**A crystal with a chosen mean nearest-neighbour distance among crystals that contain nickel**

We search 13 crystals that contain nickel for one with a mean nearest-neighbour distance of 2.6154 Å within 0.0100 Å, calculating the mean nearest-neighbour distance with PBE in VASP for one candidate at a time. The table collects the mean atomic mass of the candidates, which we know before starting.

```
candidate             mean atomic mass (u)
Ni4CuPdSn2 (R-3m)                    80.27
NiSi (P2_13)                         43.39
Ni2Si (antifluorite)                 48.49
Al2CoNi (Pm)                         42.90
Mg6FeNiO8 (Fm-3m)                    24.27
MnFe2Ni (P3m1)                       56.33
CoNi3Si4 (Pm)                        43.42
Ni3Pd5 (Cmm2)                        88.52
Ni2SiGe (Pm)                         54.53
FeNi (P4mm)                          57.27
InNi3 (Cu3Au type)                   72.72
Ga3Ni9C (P4/mmm)                     57.65
Al4Co2NiRh (P4/mmm)                  48.42
```

We rely on earlier results for crystals that contain nickel, in which a higher mean atomic mass mostly accompanies a larger mean nearest-neighbour distance, to select among the candidates.

The first candidate, Ni2SiGe, gives 2.3667 Å.

To bring the value up, we select Ni4CuPdSn2, whose mean atomic mass of 80.27 u is higher, and obtain 2.5594 Å.

The last two results place the target at a mean atomic mass of about 87.75 u on a straight line. Nearest among the remaining crystals is Ni3Pd5 (88.52 u), which gave 2.6179 Å.

This crystal meets the requirement, and no further candidates need checking.